## Finding the share of Lu replaced by Ti that gives LuN (rock salt) a chosen transverse speed of sound

The question is which share of Lu replaced by Ti brings the transverse speed of sound of LuN (rock salt) to 4.368 km/s, within 0.100 km/s. Calculations with PBEsol in VASP answer it. The available settings are 0, 25, 50, 75 and 100 %. No others can be run.

At 75 %, the first result is 4.918 km/s.

The value is too high, and one run gives no direction. So the next run is at 50 %. It gives 4.328 km/s.

The value falls inside the tolerance. The search took two runs in all.

Between the runs, the value 4.368 km/s would fall at roughly 51.7 %.